## Finding the share of Al replaced by In at which AlGaO3 (R-3) reaches a target lattice parameter a

At which share of Al replaced by In does the lattice parameter a of AlGaO3 (R-3) come to 4.9456 Å, within 0.0200 Å? This was determined from PBE calculations in VASP. Only the settings 0, 25, 50, 75 and 100 % are accessible in the present set of runs.

The first run, at 50 %, gives 5.1437 Å. This is too high. Since one run does not show which direction to take, a second run was made at 100 %, giving 5.3046 Å. On the other side, at 0 %, the next calculation gives 4.9322 Å, the previous step having gone the wrong way. The target is thus reached at 0 %, with 4.9322 Å, after three runs. A value of exactly 4.9456 Å corresponds, by interpolation, to roughly 3.2 %.